For KYTi2O6 (P4/mmm), where does the lattice parameter c hit 7.767 Å, to within 0.003 Å, as we vary the pressure? We find out with PBE in VASP. What we have to work with is a fixed set of settings, namely 0, 1.5, 3 and 6 GPa.

The first run is at 1.5 GPa, and it comes out at 7.751 Å.

What we have so far is too low. Physics helps here: pressure usually shortens the lattice parameters. Following that, the next setting is 0 GPa, and it gives 7.768 Å. So we have hit the target of 7.767 Å within the tolerance, and it took two runs in total.